Using revPBE in FLEUR MaX-R8.1, we calculate the band gap of 11 crystals that contain arsenic one after another until one reaches 1.54 eV within 0.06 eV. The structures come from a prior relaxation with PBEsol.

The table below lists the mean atomic mass of each candidate, which is known beforehand.

| candidate | mean atomic mass (u) |
|---|---|
| Al4Sb3As (I-42m) | 68.52 |
| FeAs2 (Pnnm) | 68.56 |
| Al2GaAs3 (P3m1) | 58.08 |
| Al2GaAsP2 (I-4m2) | 43.43 |
| Cr4MoAs4C (P3m1) | 61.56 |
| Ga6AsP5 (P3m1) | 54.01 |
| Ti4MoAs4C (P3m1) | 59.91 |
| Al2In2AsN3 (Cm) | 50.07 |
| CaZn2As2 (P-3m1) | 64.14 |
| Nb2SiAs (P6_3/mmc) | 72.20 |
| Al3As2P (Imm2) | 43.63 |

For crystals that contain arsenic, earlier results link a higher mean atomic mass to a smaller band gap in most cases, which directs the search. The first candidate, Nb2SiAs, gives 0.00 eV. The value falls short of the target, and we choose Al2In2AsN3, whose mean atomic mass is lower at 50.07 u. It gives 0.00 eV. Since the result is too low, the next candidate has a lower mean atomic mass. For Al2GaAsP2 (43.43 u), we obtain 1.59 eV. This crystal meets the requirement, and no further candidates need checking.